The maximum zone-centre phonon frequency without LO shift of 12 crystals of three elements is calculated one candidate at a time, with PET-OMAD-S in UPET 0.3.1, until one reaches 638.68 cm⁻¹ within 30.00 cm⁻¹.

The following table gives the known mean atomic mass of each candidate.

| candidate | structure | mean atomic mass (u) |
|---|---|---|
| Si5Ge3Sn4 | Cm | 69.43 |
| La2WO6 | I-42m | 61.96 |
| SiGe3C2 | P6_3/mmc | 45.00 |
| Al4Sb3As | P-43m | 68.52 |
| Ga2InP3 | P3m1 | 57.86 |
| Ga5Sb4N | P4/mmm | 84.97 |
| Ge3TeSe2 | P2/m | 83.91 |
| Zr4Sb4C | I4/mmm | 95.99 |
| Al2BP3 | P3m1 | 26.28 |
| ZrSO | P2_13 | 46.43 |
| Ga2InAs3 | Imm2 | 79.84 |
| Ge5SnN8 | Pm | 42.42 |

The choice is guided by earlier results for crystals of three elements: a higher mean atomic mass usually comes with a lower maximum zone-centre phonon frequency without LO shift.

For Al2BP3, the first candidate, the maximum zone-centre phonon frequency without LO shift is 698.65 cm⁻¹.

Too high. Next is a crystal with a higher mean atomic mass: Ge5SnN8, at 42.42 u. It gives 900.92 cm⁻¹.

Ge5SnN8 gives a result further from the target, contrary to the rule of thumb. So more than mean atomic mass matters. To bring the result down, La2WO6 was tried, having a higher mean atomic mass of 61.96 u. It gives 942.97 cm⁻¹.

Contrary to the rule of thumb, the result for La2WO6 moved away from the target, which shows that mean atomic mass is not all that counts. As the last value lies above the target, Ga5Sb4N, with a higher mean atomic mass of 84.97 u, follows. It yields 645.59 cm⁻¹.

This meets the target within the tolerance, so the search ends here with this crystal.